Screening crystals that contain arsenic for a given mean nearest-neighbour distance

Among 11 crystals that contain arsenic, one with a mean nearest-neighbour distance of 2.62 Å, within 0.02 Å, is sought. Calculations use PBEsol in VASP, for one candidate at a time. The table below gives the known mean atomic mass of each candidate.

```
candidate       structure  mean atomic mass (u)
Ga2AsP                 Cm                  61.3
GaIn3AsP3            Amm2                  72.8
CdCoSi2As2            R3m                  62.9
LaAs          zinc blende                 106.9
Al8Sb4As3P          I-4m2                  59.9
LiCu4As2P          P4/mmm                  55.2
ZnSnAs2              Ama2                  83.5
Al4AsN3                Cm                  28.1
TaBe2SbAs4           Pmm2                  77.6
KZnAs            P6_3/mmc                  59.8
Al3In3Sb4As2         P3m1                  88.5
```

The choice follows a trend seen in earlier results for crystals that contain arsenic. Those with a higher mean atomic mass mostly have a larger mean nearest-neighbour distance. For GaIn3AsP3, the first candidate, the mean nearest-neighbour distance is 2.46 Å. The result is too low. We turn to a higher mean atomic mass and choose Al3In3Sb4As2 (88.5 u). It yields 2.62 Å. This crystal meets the target of 2.62 Å. No more candidates need testing.